The aim is to find the biaxial strain in the (001) plane at which InTe (C2/m) has a volume per atom of 31.10 Å³, within 0.03 Å³. Method: PBE+D3(BJ) in VASP. Runs are possible only at the following settings: -4.5, -3, -1.5 and 0 %.

At 0 % the result is 30.52 Å³. Starting at the extreme setting left a value that is too low. Every remaining setting lies on one side. The next run uses −1.5 % and gives 30.54 Å³. The step helped but not enough. Going further, to −4.5 %, gives 31.10 Å³. This meets the target of 31.10 Å³ within the tolerance, and the search ends after three runs.

The runs, in the order in which they were carried out, are as follows.

| strain (%) | volume per atom (Å³) |
|---|---|
| 0 | 30.52 |
| −1.5 | 30.54 |
| −4.5 | 31.10 |